Which of these 9 crystals that contain germanium has a band gap of 5.210 eV, to within 0.100 eV? We work through them one at a time with vdW-DF-cx in VASP 6.6.1. The crystal structures were relaxed beforehand with PBEsol, not with the method used for these values. For every candidate we already know the mean atomic mass. It is listed below.

```
candidate,mean atomic mass (u)
Si3GeO8 (P-4),23.74
Pd2Pt2Si3Ge (Pm),94.99
GeO2 (rutile),34.88
GeSnO4 (Pnc2),42.56
CsGeI2F (Pm),95.67
Si6GeSn4C (C2),60.67
TiGeO4 (Pnc2),30.75
SiGe2SnO8 (P-1),35.00
SiGe3Sn2N8 (Cm),42.53
```

Among crystals that contain germanium, a higher mean atomic mass mostly goes with a smaller band gap, according to earlier results. This tells us where to look first. Our first calculation is for GeSnO4: 1.400 eV. Below target, so we go to Si3GeO8, whose mean atomic mass is lower at 23.74 u. Result: 5.251 eV. This is within the tolerance, so the search ends with this crystal after two runs.